The target is a mean nearest-neighbour distance of 2.86 Å for Li2AuBi (F-43m), with a tolerance of 0.01 Å. We vary the pressure and compute each setting with PBE in CP2K 2026.2. Runs are possible only at 0, 2.5, 5 and 7.5 GPa, and the search therefore stays within this set.

We begin with a run at 0 GPa. It gives 2.95 Å. The current value is too high. Since pressure usually brings the atoms closer together, the search moves to 2.5 GPa, which gives 2.91 Å. From a linear estimate through the last two points, the target lies at about 5.6 GPa. At the nearest setting, 5 GPa, we find 2.87 Å. With this result inside the tolerance around the target of 2.86 Å, the search concludes after three runs.